The aim is to find the strain along [110] under uniaxial stress that brings the volume per atom of KHF2 (I4/mcm) to 13.43 Å³, with a tolerance of 0.01 Å³. Runs were done with PBEsol in VASP 6.6.1. It should be kept in mind that calculations are possible at -1.5, -0.75, 0, +0.75 and +1.5 % and at no other settings.

The first run, at 0 %, gives 13.32 Å³.

The value so far is too low. Since stretching a crystal usually gives it more volume, the next run uses +1.5 %, which gives 13.43 Å³. This falls within the tolerance, so the search is complete after two runs.